We search 11 crystals of space group C2/m for a minimum direct gap of 1.7 eV, allowing 0.1 eV. The minimum direct gap of each candidate is computed separately with PBE in GPAW 26.7.0.

Known values of the formation energy, from earlier calculations, are as follows:

```
candidate,formation energy (eV/atom)
Mg6ZnSnSe8,-1.002
Sr2P2CCl2,-1.195
Na2MgSnSe4,-0.900
Ta2Zn2O7,-2.234
Zr2HfTiS8,-1.492
Si4Ge,0.013
MgMoPb2O6,-1.783
LaTaSn2O6,-2.258
Na3Ag2Cl5,-1.289
Lu2Si2O7,-3.134
Bi4PBrO4,-0.875
```

Earlier results for crystals of space group C2/m show that those with a higher formation energy mostly have a smaller minimum direct gap. This guides the choice of candidates.

The first result, for LaTaSn2O6, is 2.1 eV. This is too high, so the next candidate has a higher formation energy: Ta2Zn2O7, with -2.234 eV/atom. It gives 3.5 eV. The result for Ta2Zn2O7 moved away from the target, against the rule of thumb, so the formation energy is not all that counts. The search continues. Since the value is above the target, we turn to Sr2P2CCl2, with a higher formation energy of -1.195 eV/atom. It returns 1.7 eV. With this, the crystal that was looked for is found.